## Finding the biaxial strain in the (0001) plane that gives GaInSb2 (P3m1) the wanted density

For GaInSb2 (P3m1), we look for the biaxial strain in the (0001) plane at which the density comes to 5.58 g/cm³, allowing 0.01 g/cm³ either way. We use PW91 in GPAW 26.7.0 for each calculation. The available settings are -3, -2, -1 and 0 %, and runs can only be done at these values.

We start at 0 % and get 5.41 g/cm³.

The value so far is too low. Since stretching a crystal usually lowers its density, the next run uses −2 %, and it gives 5.58 g/cm³. This falls within the tolerance, so the search is finished.